### Target density of Al3GaCd2S8 (C2): search over biaxial strain in the (010) plane

Runs with PBEsol in VASP determine at which biaxial strain in the (010) plane the density of Al3GaCd2S8 (C2) comes to 3.359 g/cm³, within 0.004 g/cm³. The available settings are limited to 0, +1.5, +3 and +4.5 %.

At 0 % the result is 3.393 g/cm³. The current value is too high. It is known that stretching a crystal usually lowers its density. The next setting is therefore +3 %, giving 3.327 g/cm³. A straight line through the last two runs reaches the target at about +1.5 %. The nearest available setting, +1.5 %, gives 3.357 g/cm³. This is within the tolerance. The search is complete after three runs.